The minimum direct gap of 12 crystals that contain boron is to be calculated with rev-vdW-DF2 in VASP, one candidate at a time, until one meets 0.496 eV within 0.090 eV.

Values of the formation energy from earlier calculations are available for all candidates and appear in the table that follows.

```
candidate  structure  formation energy (eV/atom)
AlB5P3N3       P-6m2                      -0.028
Ga2InBN4        P3m1                      -0.065
ScBN2            R3m                      -0.808
NbBO4           Cmmm                      -2.079
AlB7As8         Pmm2                       0.506
GaB7P8          Pmm2                       0.139
AlGa2BN4       P-6m2                      -0.198
Sc3AlB2N6         Cm                      -1.191
AlBN2           Pmma                      -0.919
GaBS2          P-6m2                      -0.455
Al3B3PN5       P-6m2                      -0.410
AlB3PN3        P-6m2                       1.375
```

For crystals that contain boron, earlier results indicate that the minimum direct gap is mostly smaller where the formation energy is higher, and the search made use of this. The search starts with Ga2InBN4, for which the minimum direct gap is 0.940 eV. This is too high, so a crystal with a higher formation energy comes next: AlB7As8, whose formation energy is 0.506 eV/atom. It gives 0.502 eV. That places it within the tolerance, and the search concludes after two runs.